Which of the 10 crystals of space group Fm-3m has a maximum atomic spin moment of 2.608 μB, within 0.100 μB? To answer this, candidates were calculated one after another with r2SCAN+rVV10 in VASP. All calculations were carried out on structures relaxed beforehand with PBEsol.

Values of density of states near the Fermi level for each candidate, taken from earlier calculations, are listed below.

```
candidate	DOS within 0.2 eV of the Fermi level (states/eV per atom)
Sr2FeMoO6	0.2
Fe3Si	0.7
Fe2SnPbO6	0.3
Sr2FeMoSe6	0.7
V2SnPbO6	0.3
Cs2IrCl6	0.7
Ba2FeWO6	0.2
K2LiMnF6	0.4
La2AlFeS6	0.5
Cs2LiMnF6	0.5
```

In previous work on crystals of space group Fm-3m, crystals with a higher density of states near the Fermi level were found for the most part to have a smaller maximum atomic spin moment. This observation informed the order in which candidates were examined.

The first candidate, La2AlFeS6, gave a maximum atomic spin moment of 3.218 μB.

To lower the value, a candidate with a higher density of states near the Fermi level was selected. Fe3Si, with 0.7 states/eV per atom, gave 2.572 μB.

As the value lies within the tolerance, this is the crystal sought, found after two runs.